MnIr (C2/m): vary biaxial strain in the (001) plane until the strain normal to the plane is -0.30 % (tolerance 0.06 %). Calculated with PBEsol using VASP. Runs are available only at -1.5, -0.75, +0.75 and +1.5 %.

At -1.5 %: 0.57 %. Because a crystal that is stretched in a plane usually gets thinner across it, a value that is too high calls for a step toward -0.75 %. Run at -0.75 %: 0.28 %. Estimate by straight line: +0.75 %. Next run at +0.75 %: -0.32 %. That meets the tolerance. No further runs needed.